### A crystal with the target effective electron mass among crystals that contain mercury

I looked for a crystal among 15 crystals that contain mercury whose effective electron mass is 0.19 mₑ, allowing 0.02 mₑ either way, using PBE+D3(BJ) in GPAW on one candidate at a time. Earlier calculations give the following minimum direct gap for the candidates:

\begin{tabular}{lrr}
\hline
candidate & structure & minimum direct gap (eV) \\
\hline
Cd2Hg2I5Cl3 & Pmm2 & 1.258 \\
TiHgBi2O6 & P4mm & 2.085 \\
ZnCdHgS3 & P3m1 & 0.565 \\
CdHgI4 & P-4m2 & 1.506 \\
HgI2 & P4\_2/nmc & 1.125 \\
Rb2HgF4 & I4/mmm & 3.501 \\
Zn2HgTe3 & P6\_3mc & 0.348 \\
MgHg2SeS2 & I-4m2 & 0.347 \\
MgHgBr4 & P-4m2 & 2.059 \\
CdHgI2Br2 & P-4m2 & 1.269 \\
CdHgBr4 & C2/m & 2.116 \\
MgHgI4 & P-4m2 & 1.805 \\
ZnHgS2 & P3m1 & 0.496 \\
CdHgBr4 & P-4m2 & 1.760 \\
HgPb2I6 & P3m1 & 1.603 \\
\hline
\end{tabular}

I rely on a trend seen in earlier results for crystals that contain mercury: those with a larger minimum direct gap mostly have a larger effective electron mass.

I start with TiHgBi2O6, which gives 0.62 mₑ. The result is too high. Next is ZnHgS2, whose minimum direct gap is smaller at 0.496 eV, and it gives 0.08 mₑ. The last two results define a straight line that reaches the target at a minimum direct gap of about 0.820 eV. Of the candidates not yet calculated, ZnCdHgS3 (0.565 eV) is closest, and its result is 0.08 mₑ. To bring the value up I go to a larger minimum direct gap: HgI2 at 1.125 eV gives 0.18 mₑ. The result is close enough to 0.19 mₑ, which makes this the crystal I was after.